Which pressure brings the lattice parameter a of GaInTe2 (I222) to a set value?

The task is to find the pressure at which GaInTe2 (I222) has a lattice parameter a of 6.979 Å, within 0.006 Å. Calculations with PET-OMat-S in UPET provide the answer. Only the settings 0, 0.5, 1 and 2 GPa are available for runs.

The first run, at 0 GPa, gives 7.029 Å. The current value is too high. From physics we know that pressure usually shortens the lattice parameters, so 1 GPa is the sensible next choice. It yields 6.966 Å.

The target lies between the results at 0 GPa and 1 GPa, so the next run uses 0.5 GPa, between the two. It gives 6.996 Å. None of the available settings works. The results for 0.5 GPa and 1 GPa enclose the target of 6.979 Å, and both lie outside the tolerance. Of the two, 1 GPa comes closest with 6.966 Å. A linear estimate places the target at about 0.78 GPa.